We have 10 crystals that contain oxygen and want one with a volume per atom of 8.41 Å³, give or take 0.20 Å³. Each candidate gets its own LDA calculation in Quantum ESPRESSO 7.5. The search can draw on the mean atomic mass, known for all candidates and listed below.

| candidate | mean atomic mass (u) |
|---|---|
| TiNbO4 (P-4m2) | 34.1 |
| GaInO3 (R3c) | 46.5 |
| Ca3W2O9 (R-3c) | 45.1 |
| SiPbO3 (Cm) | 56.7 |
| SrSnO2 (P4mm) | 59.6 |
| GePbO4 (Pmn2_1) | 57.3 |
| Sc2AlBiO6 (R3) | 42.2 |
| MgSnO3 (R-3) | 38.2 |
| SiGeO4 (Cmmm) | 27.5 |
| Sr3Ti2PbO9 (P-3m1) | 47.3 |

For crystals that contain oxygen, earlier results link the two properties: where the mean atomic mass is higher, the volume per atom is mostly larger too. That pattern steers the search.

The first candidate is SrSnO2, and its volume per atom comes out at 15.88 Å³.

To bring the value down, we try SiGeO4, with a mean atomic mass of 27.5 u, which is lower. It returns 8.41 Å³.

With that, the search finds its crystal and ends.